## Finding the biaxial strain in the (0001) plane that gives Si3N4 (P31c) the wanted mean nearest-neighbour distance

The question is simple to state: what biaxial strain in the (0001) plane gives Si3N4 (P31c) a mean nearest-neighbour distance of 1.7325 Å, to within 0.0007 Å? Calculations with PET-OMat-S in UPET provide the answer. I can only run the calculation at the following settings: -1, -0.5, 0, +0.5 and +1 %.

A run at 0 % comes first, and it yields 1.7400 Å. My result is too high at this point. Since stretching a crystal usually moves its atoms apart, the next setting should be -1 %. It gives 1.7324 Å. This result lies within the tolerance of the target value, so no further run is needed. Interpolating between the runs, I would reach exactly 1.7325 Å at about -0.987 %.